At which biaxial strain in the (001) plane does the strain normal to the plane of TiNbCo4 (F-43m) come to 0.93 %, within 0.20 %? We answer this with SevenNet-l3i5 calculations in SevenNet 0.13.0. Calculations are available only at -1.5, -0.75, +0.75 and +1.5 %.

The first run, at -1.5 %, gives 1.89 %.

The value so far is too high. Since a crystal that is stretched in a plane usually gets thinner across it, the next run used -0.75 %, which gave 0.94 %. This meets the target: at -0.75 %, the value is 0.94 %.